# A hunt through crystals of three elements for a given effective hole mass

Among 8 crystals of three elements, we seek one whose effective hole mass is 0.289 mₑ, within 0.060 mₑ. Calculations with LDA in CP2K 2026.2 check the candidates one at a time. These calculations start from structures that were already relaxed with rVV10.

Past calculations have worked out the band gap for each of these crystals. The table below collects them.

| candidate | band gap (eV) |
|---|---|
| Pb2SeS (Amm2) | 0.7 |
| Ga2Ge2O5 (P-3m1) | 0.6 |
| B6SbN5 (R32) | 0.7 |
| Sn2SeS (Amm2) | 0.3 |
| SnPb5O6 (Pm) | 0.7 |
| AlBN2 (Amm2) | 2.7 |
| GeSn3O4 (P4mm) | 0.7 |
| B6AsN5 (R32) | 1.4 |

A rule of thumb guides the next pick. In earlier results for crystals of three elements, those with a larger band gap mostly have a larger effective hole mass. The search begins with B6AsN5. The calculation gives 0.429 mₑ. Too high. B6SbN5 has a smaller band gap, namely 0.7 eV, so it comes next. It gives 0.330 mₑ. That is close enough to 0.289 mₑ. The search among the crystals ends here.